# Search over strain along [1-100] under uniaxial stress for a target volume per atom of Zn2Cd2SeS3 (P3m1)

Calculations with PET-OMat-S in UPET are used to find the strain along [1-100] under uniaxial stress at which the volume per atom of Zn2Cd2SeS3 (P3m1) comes to 24.084 Å³, within 0.020 Å³. The choice of setting is confined to 0, +1.2, +2.4 and +3.6 %, as runs cannot be performed anywhere else.

A first run was made at 0 %, giving 23.957 Å³. Because stretching a crystal usually gives it more volume, a value that is too low indicates on which side the next setting should lie. The run is therefore made with +2.4 %. It gives 24.183 Å³. The linear estimate based on the last two runs is about +1.3 %. Since +1.2 % is the nearest available setting, it was chosen, giving 24.073 Å³. The value is accepted, since it falls within the tolerance of the target. The search ends after three runs.